I ran PBE in VASP to find the strain along [001] under uniaxial stress at which TiTa2W2 (Cm) reaches a volume per atom of 16.866 Å³. The tolerance was 0.010 Å³. Any run would have to use one of -3.6, -2.4, -1.2 and 0 %.

At 0 %, the first result is 17.006 Å³. Right now the value is too high. Since stretching a crystal usually gives it more volume, I moved to -1.2 %. The value there is 16.939 Å³.

Drawing a straight line through the last two points puts the target near -2.5 %. The nearest setting I can use is -2.4 %. It gives 16.871 Å³. That is within the tolerance, so the search stops here.

The table below lists every run in the order it was done.

```
strain (%),volume per atom (Å³)
0,17.006
-1.2,16.939
-2.4,16.871
```